## Setting biaxial strain in the (001) plane so that Na2HgO2 (I4/mmm) has the wanted volume per atom

Which biaxial strain in the (001) plane gives Na2HgO2 (I4/mmm) a volume per atom of 14.080 Å³, within 0.060 Å³? Each run is an r2SCAN calculation in VASP 6.6.1. Runs are limited to -4.5, -3, -1.5 and 0 %.

First run at 0 %: 15.230 Å³. The last result is too high, and stretching a crystal usually gives it more volume. The next run therefore uses −1.5 % and gives 14.842 Å³.

On a straight line through the last two runs, the target falls at about −4.4 %. The run at −4.5 %, closest to that, gives 14.060 Å³. That is near enough to 14.080 Å³, so the search ends after three runs.